The aim here is to find the strain along [0001] under uniaxial stress at which RuBiO3 (R3c) has a density of 9.20 g/cm³, to within 0.01 g/cm³. The runs were done with MACE-MPA-0 in MACE 0.3.16. Bear in mind that we can only look at -1.2, 0, +1.2 and +2.4 %, since those are the settings for which runs can be done here.

Starting from 0 %, the first result is 9.30 g/cm³. The value so far is too high. Since stretching a crystal usually lowers its density, the next setting to try is +1.2 %, which gives 9.25 g/cm³. A straight-line estimate through the last two runs lands at about +2.4 %. Since +2.4 % is the nearest available setting, that was run next, giving 9.20 g/cm³. The search is finished: the result lies within the tolerance, reached in three runs.

The following table gathers the runs described above, listed in the sequence in which they were made.

\begin{tabular}{lr}
\hline
strain (\%) & density (g/cm³) \\
\hline
0 & 9.30 \\
1.2 & 9.25 \\
2.4 & 9.20 \\
\hline
\end{tabular}